Among 14 crystals that contain chlorine, a crystal with an effective electron mass of 0.61 mₑ, within 0.04 mₑ, is sought. Each effective electron mass comes from an LDA calculation in GPAW 26.7.0, done one candidate after another. Relaxation of the structures had been done with r2SCAN in advance.

Each candidate's band gap, known from earlier calculations, is given in the following table.

```
candidate	band gap (eV)
Cs2LiYCl6 (Fm-3m)	4.725
Rb2PtCl6 (Fm-3m)	1.684
PbClF (P4/nmm)	3.161
K2SnCl6 (P2_1/c)	2.586
Cs2AgSbCl6 (Fm-3m)	1.134
K2TeCl6 (P2_1/c)	2.645
LiCl (rock salt)	6.072
Cs2SnBr4Cl2 (I4/mmm)	1.381
PbBrCl (P4/nmm)	2.313
Rb2Au2I5Cl (Cm)	0.616
ZrBN2Cl (I-4m2)	2.502
Ba2TlPCl2 (P-6m2)	0.514
Cs2TeCl6 (Fm-3m)	2.555
Cs2SnCl6 (Fm-3m)	2.481
```

In earlier results for crystals that contain chlorine, crystals with a larger band gap mostly show a larger effective electron mass, and the candidates are chosen accordingly. The first candidate is K2SnCl6, with an effective electron mass of 0.70 mₑ. PbBrCl follows, as its band gap of 2.313 eV is smaller and the last result was too high. The result is 0.45 mₑ. Since the result is too low, Cs2TeCl6 is chosen for its larger band gap (2.555 eV). It gives 0.62 mₑ. That value lies within the tolerance, and the search among crystals ends here after three runs.